Setting the strain normal to the plane of VF2 (rutile) by biaxial strain in the (001) plane

For VF2 (rutile), we look for the biaxial strain in the (001) plane that brings the strain normal to the plane to 0.4 %, to within 0.1 %, using PBE+U calculations in SIESTA. Runs can be done only at -1, -0.5, +0.5 and +1 %, and at no other settings.

Run one is at +1 % and comes out at -0.7 %. -0.5 % comes next, because the value is too low and a crystal that is stretched in a plane usually gets thinner across it. This run gives 0.4 %. This result is within tolerance, and the search is done.